In this example we search for a value of the biaxial strain in the (100) plane. At that value, the effective electron mass of TaNbV2O10 (Pm) should be 1.277 mₑ, give or take 0.004 mₑ. We use WC in SIESTA 5.4.2 for every run. The structures used here were not relaxed with the same method. They were relaxed beforehand with PBE. Only the following settings can be chosen for a run: -0.5, 0, +0.5 and +1 %.

Let us start with 0 %. The result is 1.264 mₑ. The value falls short of the target. To learn which way to go, we need another point. At +0.5 % we obtain 1.223 mₑ. The result moved in the wrong direction. The next run is on the other side, at −0.5 %. It gives 1.279 mₑ. That is what we wanted. The target of 1.277 mₑ is reached within the tolerance, and the search ends after three runs.